## Searching films with (010) faces for a target minimum direct gap

Among 11 films with (010) faces, the aim is to find a crystal with a minimum direct gap of 3.04 eV, within 0.09 eV. The calculations use PBE in VASP and treat one candidate at a time.

Earlier calculations provide the mean nearest-neighbour distance for every candidate, as listed in the table.

| candidate | crystal structure | film | mean nearest-neighbour distance (Å) |
|---|---|---|---|
| Li2ZrO3(010) | C2/c | 13.6 Å | 2.00 |
| SiGeO4(010) | P2_1/c | 8.7 Å | 1.78 |
| ScAlN2(010) | Cm | 15.2 Å | 1.93 |
| Al4As3P(010) | Cm | 10.0 Å | 2.41 |
| Ga3AsP2(010) | Imm2 | 17.8 Å | 2.39 |
| In2Sb2Te5Se(010) | Cm | 8.5 Å | 2.77 |
| ZnHg2Te3(010) | Imm2 | 13.8 Å | 2.73 |
| AlIn2As3(010) | Cc | 19.2 Å | 2.54 |
| Ca4TeCI2(010) | C2/m | 10.4 Å | 2.69 |
| GaIn2AsP2(010) | Imm2 | 4.2 Å | 2.46 |
| CsRbAu2Se2(010) | Amm2 | 3.6 Å | 2.79 |

Since earlier results for films with (010) faces show that those with a larger mean nearest-neighbour distance mostly have a smaller minimum direct gap, the mean nearest-neighbour distance of each candidate offered a guide to where its minimum direct gap would lie.

In2Sb2Te5Se(010) is calculated first. Its minimum direct gap is 1.24 eV. With the value too low, a candidate with a smaller mean nearest-neighbour distance follows. Li2ZrO3(010), whose mean nearest-neighbour distance is 2.00 Å, gives 2.99 eV. This crystal is the one that was looked for, and the search ends after two runs.